Which strain along [0001] under uniaxial stress gives AlCu (R-3m) the minimum optical phonon frequency we want?

For AlCu (R-3m), the aim is a minimum optical phonon frequency of 166.73 cm⁻¹, within 0.80 cm⁻¹. The question is what strain along [0001] under uniaxial stress gets there, and PBEsol calculations in VASP 6.6.1 answer it. Not every setting is open to calculation. Runs can be carried out at -1.2, 0, +1.2 and +2.4 % only.

The search opens at 0 %, with a result of 172.05 cm⁻¹. Too high, then. To learn which way the value moves, a second calculation at +2.4 % follows, and it yields 161.21 cm⁻¹.

A linear estimate puts the target at about +1.2 %. With +1.2 % as the closest available setting, the calculation returns 166.58 cm⁻¹. That is within the tolerance, so the search ends after three runs.